Target: an electronic permittivity of 2.98, within 0.03. Candidates: 9 crystals of space group Pmn2_1 that contain oxygen. Method: r2SCAN in the unnamed plane-wave code, one candidate per run.

Values of band gap for each candidate, from earlier calculations, are listed below.

| candidate | band gap (eV) |
|---|---|
| YHO2 | 5.426 |
| Li3VO4 | 4.450 |
| Bi2IBrO2 | 2.437 |
| LuHO2 | 4.973 |
| Li3TaO4 | 6.038 |
| AlHO2 | 6.865 |
| InHO2 | 2.545 |
| GaHO2 | 4.087 |
| Li3PO4 | 6.832 |

Earlier results show that electronic permittivities of crystals of space group Pmn2_1 that contain oxygen mostly fall as their band gaps rise. The choice of candidates follows this.

1. LuHO2 is calculated first and gives 3.49.
2. Above target. Next is Li3TaO4, with a larger band gap (6.038 eV). Result: 2.98.

With this result the target of 2.98 is met. This is the crystal sought.